### Search among films that contain praseodymium for a wanted maximum atomic spin moment

The question was which of 12 films that contain praseodymium would give a maximum atomic spin moment of 1.90 μB, with a tolerance of 0.01 μB. Candidates were calculated one after the other with PBEsol in VASP.

We started from the density of states near the Fermi level of the candidates, which earlier calculations had already provided, as given below.

```
candidate	crystal structure	film	DOS within 0.2 eV of the Fermi level (states/eV per atom)
PrAl3Cu(100)	I4mm	4.2 Å	1.96
Pr2O3(0001)	P-3m1	5.9 Å	2.26
LaPrMn2As2(100)	–	8 Å, Pr at the surface	1.72
Pr2SeO2(11-20)	P-3m1	3.9 Å	2.46
PrMnCoSi2(100)	I-4m2	4.0 Å	2.20
PrNi2B2C(100)	I4/mmm	3.6 Å	1.62
PrSbTe(100)	P4/nmm	4.3 Å	2.21
PrY2(0001)	–	8 Å, Y at the surface	3.39
PrAs(001)	rock salt	5.9 Å	4.35
PrN(001)	rock salt	5.0 Å	3.48
PrPt3(111)	Cu3Au type	4.7 Å	2.94
NaPrS2(11-20)	R-3m	8.1 Å	1.61
```

Among films that contain praseodymium, earlier results indicated that the maximum atomic spin moment was mostly smaller where the density of states near the Fermi level was higher. The search was guided by this.

1. The calculation for the first candidate, PrN(001), gave 1.77 μB.
2. The result was below the target, and we moved to a lower density of states near the Fermi level with PrY2(0001) (3.39 states/eV per atom), which gave 1.73 μB.
3. With PrY2(0001), the result moved away from the target although the rule of thumb suggested otherwise, so the density of states near the Fermi level was not the only factor at work. The search continued. Since the value was too low, the next candidate had a lower density of states near the Fermi level. This was PrPt3(111), with a density of states near the Fermi level of 2.94 states/eV per atom, and it gave 1.75 μB.
4. Because the last result was too low, Pr2SeO2(11-20), with a lower density of states near the Fermi level of 2.46 states/eV per atom, was calculated next and gave 1.89 μB.

With this result close enough to 1.90 μB, the search among the crystals was complete.